Finding the share of Ge replaced by Sn that gives SiGe3O8 (C2/m) a wanted volume per atom

For SiGe3O8 (C2/m), we look for the share of Ge replaced by Sn that brings the volume per atom to 10.063 Å³, within 0.100 Å³. Each setting is calculated with r2SCAN+D3(BJ), using the unnamed code. The calculations are limited to 0, 33.3, 66.7 and 100 %, and no other settings are possible.

The first run, at 0 %, gives 8.845 Å³. First run: extreme setting, value too low. Only the settings on one side remain, so 66.7 % comes next. Result: 10.113 Å³. This is within the tolerance, so the search stops here. An interpolation of the runs gives about 64.1 % for exactly 10.063 Å³.